## Matching a target bulk modulus within crystals that contain niobium

Goal: among 16 crystals that contain niobium, find one whose bulk modulus is 304.2 GPa, allowing 6.0 GPa either way. We run PET-OMat-S in UPET for one candidate at a time.

Earlier calculations give the volume per atom for each candidate:

| candidate | volume per atom (Å³) |
|---|---|
| Nb4CN4 (I4/m) | 11.8 |
| ErNbC2 (R-3m) | 13.1 |
| Zr2NbMo3N6 (P3m1) | 11.0 |
| ZrNbSiB (R3m) | 15.7 |
| Hf2TaNbGe4 (Pmmm) | 18.0 |
| Hf2TiNb2C2N3 (Imm2) | 11.3 |
| Ta3Nb2VN6 (P-6) | 11.3 |
| HfTa4NbC4 (C2/m) | 13.2 |
| NaNbSO2 (P4/mmm) | 15.9 |
| ZrTiNb2N4 (R3m) | 11.0 |
| ZrTa2Nb2WN6 (P-6) | 11.8 |
| BaNbMnAs2 (I-4m2) | 23.0 |
| TaNbCo4 (R-3m) | 12.6 |
| Nb2VSi5Ge (I4mm) | 14.5 |
| HfTaNb2N4 (C2/m) | 11.2 |
| Nb2VCN2 (Amm2) | 10.5 |

To choose among the candidates, we lean on earlier results for crystals that contain niobium. In those, a larger volume per atom mostly came with a lower bulk modulus.

1. The first candidate is Zr2NbMo3N6, and its bulk modulus comes out as 259.3 GPa.
2. Too low, so the next candidate should have a smaller volume per atom. We take Nb2VCN2 (10.5 Å³) and get 304.3 GPa.

This is close enough to the target of 304.2 GPa, so the search ends with this crystal after two runs.